### The pressure at which BaSrZr2O6 (P4/mmm) attains a given volume per atom

For BaSrZr2O6 (P4/mmm), the aim is a volume per atom of 14.59 Å³, within 0.02 Å³, by adjusting the pressure. Each run is calculated with r2SCAN in VASP 6.6.1. Calculations are available only at 0, 1.5, 3, 4.5 and 6 GPa.

Starting at 3 GPa, the result is 14.34 Å³.

Since pressure lowers the volume per atom and the present value is too low, 1.5 GPa is the natural next setting. It yields 14.46 Å³.

A linear estimate from the last two runs puts the target near −0.1 GPa. The closest setting available is 0 GPa, which gives 14.59 Å³.

The search thus ends after three runs, the target of 14.59 Å³ being met within the tolerance.